The aim is to find which of 11 crystals that contain arsenic has a band gap of 1.48 eV, within 0.08 eV. The band gap is calculated with mBJ in VASP 6.6.1, one candidate at a time. Before these calculations, all structures were relaxed with PBE. Each candidate's mean atomic mass, which is already available, is given in the table below.

```
candidate,mean atomic mass (u)
In3As2P (I-4m2),88
GaAlAs2 (F-43m),62
B6As2PN3 (P31m),24
Ga4AsP3 (Amm2),56
Ga2SbAs (Pmc2_1),84
GaAsO4 (P3_121),35
In4AsP3 (Cm),78
NaBeAs (half-Heusler),36
Al2InAs2P (Imm2),58
Al4AsP3 (Amm2),34
InAs (zinc blende),95
```

The search is guided by a trend seen in earlier results for crystals that contain arsenic, where a higher mean atomic mass mostly comes with a smaller band gap. We begin with GaAsO4, for which the calculation gives 5.55 eV. As the result exceeds the target, we turn to a crystal with a higher mean atomic mass, namely InAs (95 u), which yields 0.35 eV. A straight line through the last two results puts the target at a mean atomic mass of about 82 u. Of the candidates left, Ga2SbAs (84 u) comes nearest, and it gave 0.53 eV. Since the last result is too low, Al2InAs2P is chosen next for its lower mean atomic mass of 58 u. The calculation gives 1.93 eV. A straight line through the last two results puts the target at a mean atomic mass of about 66 u. Of the crystals left, GaAlAs2 comes nearest (62 u), and it gives 1.53 eV. This crystal is therefore the one that was looked for, and the search ends here.